Target: a minimum direct gap of 6.870 eV, within 0.200 eV, for one of 12 crystals that contain aluminium. Calculations are done one at a time with B3LYP in VASP. Structures used here were first relaxed at the PBE level.

For each candidate the table gives the mean atomic mass, which is known beforehand.

```
candidate           mean atomic mass (u)
ScAlO3 (Pnma)                       24.0
AlGaIn2P4 (P-42m)                   56.3
Sc2AlInN4 (P3m1)                    36.0
AlInCu2O4 (P-3m1)                   41.6
AlGaIn2As4 (P-42m)                  78.3
Al3As2P (P3m1)                      43.6
Al3BAs4 (Pm)                        48.9
YAl2GaN4 (P3m1)                     33.6
NbAlO4 (P-4m2)                      30.6
AlGaCu2O4 (P-3m1)                   36.0
SrZrAl2O6 (R32)                     32.9
AlGaInAs3 (P3m1)                    72.7
```

Among crystals that contain aluminium, a higher mean atomic mass mostly goes with a smaller minimum direct gap, according to earlier results. The choice follows this.

Starting with Al3As2P, the minimum direct gap comes out at 3.301 eV.

The result is below target. Next comes ScAlO3, whose mean atomic mass is lower at 24.0 u, and it gives 6.838 eV.

This crystal fits the target, and the search ends after two runs.